## Search among crystals that contain nitrogen for a target effective hole mass

Target: effective hole mass of 0.24 mₑ, tolerance 0.06 mₑ. Candidates: 12 crystals that contain nitrogen. Method: PBE. Program: the unnamed code. Calculations are made one candidate at a time.

Table: minimum direct gap of each candidate, taken from earlier calculations.

| candidate | structure | minimum direct gap (eV) |
|---|---|---|
| Sr2SiN2Cl2 | C2/m | 3.1 |
| ScAl3Ga2N6 | P3m1 | 2.9 |
| La4N2O3 | Pnnm | 2.3 |
| YAl2GaN4 | I4/mmm | 1.5 |
| Y2ScInN4 | I-4m2 | 0.8 |
| Al2In3N5 | R3m | 0.4 |
| YScGaN3 | Imm2 | 1.7 |
| Y2Sc3GaN6 | C2/m | 1.4 |
| Y2ScInN4 | R-3m | 1.5 |
| Hf3Si3N8 | Imm2 | 1.4 |
| Al3InN4 | P3m1 | 1.3 |
| Y2ScInN4 | I4/mmm | 0.5 |

Among crystals that contain nitrogen, a larger minimum direct gap has mostly gone with a larger effective hole mass in earlier results. The next candidate is chosen on this basis.

The first candidate is YScGaN3. Its effective hole mass is 0.56 mₑ. The value is too high. Y2Sc3GaN6, with its smaller minimum direct gap of 1.4 eV, is calculated next and yields 0.42 mₑ. Linear estimate: target at minimum direct gap ≈ 1.0 eV. Nearest remaining candidate: Y2ScInN4 (I-4m2), minimum direct gap 0.8 eV. Result: 0.42 mₑ. To lower the result, Y2ScInN4 (I4/mmm) is chosen, whose minimum direct gap is smaller (0.5 eV). Its value is 0.26 mₑ. This crystal is the one sought, and the search ends.